This section looks at the band gap of Na4BrCl3 (Pm-3m). We look for the biaxial strain in the (001) plane where it equals 4.49 eV, within 0.01 eV. All runs use PBE in VASP 6.6.1. Only the following settings are possible for the runs: 0, +1.5, +3 and +4.5 %.

We begin with a run at 0 %. It gives 4.73 eV.

The search started at one end of the range, and the result was too high. That leaves only the settings on one side. I chose +1.5 % for the next run. The result was 4.65 eV.

The last two runs give a linear estimate of about +4.5 %. The nearest available setting is +4.5 %. It gives 4.49 eV.

That is close enough to the target of 4.49 eV. The search stops here.